The task is to find a crystal with a mean nearest-neighbour distance of 2.44 Å, within 0.01 Å, among 10 crystals that contain phosphorus. Calculations run one by one with PET-OMAD-S in UPET.

Already available for all candidates: the mean atomic mass.

| candidate | structure | mean atomic mass (u) |
|---|---|---|
| GaIn3SbP3 | Pm | 79 |
| SnP3 | R-3m | 53 |
| Zn3AlAs2P | P-6m2 | 58 |
| AlInAsP | Cm | 62 |
| In8Sb4As3P | P3m1 | 104 |
| LiZnP | half-Heusler | 34 |
| In3Sb3As2P4 | Cm | 82 |
| HfAlTlP2 | P-4m2 | 94 |
| Zn2PbSbP | P4mm | 98 |
| Al3Ga3Sb2P4 | Cm | 55 |

Guide for this search: among crystals that contain phosphorus, those with a higher mean atomic mass mostly have a larger mean nearest-neighbour distance. This comes from earlier results.

First: In8Sb4As3P. Result: 2.66 Å. The value is too high, so the search moves to a lower mean atomic mass. Zn3AlAs2P has 58 u, and its result is 2.44 Å. This is the crystal that was looked for. The search ends here.